### Search over shear strain between [100] and [001] for a target minimum direct gap in Li2CdSiTe4 (I-4)

At what shear strain between [100] and [001] does the minimum direct gap of Li2CdSiTe4 (I-4) come to 2.483 eV, within 0.005 eV? To answer this, we carried out HSE06 calculations with the unnamed plane-wave code. Before these calculations, the structures were relaxed with a different method, PBE. Only the settings 0, +2.25, +4.5 and +6.75 % are accessible in these calculations.

The first run, at 0 %, gives 2.522 eV.
Because the first run was made at an extreme setting and its value came out too high, the search can move in one direction only. With +2.25 %, the result is 2.513 eV.
This moved toward the target but fell short of it. Going further, to +6.75 %, gives 2.429 eV.
The linear estimate based on the last two runs is about +3.9 %. At +4.5 %, the nearest setting available, the result is 2.485 eV.
That result lies within the tolerance, so the search stops after four runs.